The strain along [11-20] under uniaxial stress required for a given transverse strain of TaAl10W (P312)

This entry determines the strain along [11-20] under uniaxial stress at which TaAl10W (P312) attains a transverse strain of 0.6 %, within a tolerance of 0.1 %. The calculations use r2SCAN and were run in VASP 6.6.1. Calculations can be performed only at the following settings: -2.4, -1.2, +1.2 and +2.4 %.

A first calculation at +2.4 % yields -0.5 %. The next run uses -1.2 % and gives 0.3 %. This setting was chosen because the value so far was too low, and a crystal that is stretched in one direction usually shrinks across it. On a linear estimate from the preceding two runs, the target should be met near -2.5 %. The next run is at -2.4 %, the nearest setting available, and gives 0.6 %. This result agrees with the target of 0.6 % within the tolerance, and the search ends after three runs.

For reference, every run is collected below in the order of execution.

| strain (%) | transverse strain (%) |
|---|---|
| 2.4 | -0.5 |
| -1.2 | 0.3 |
| -2.4 | 0.6 |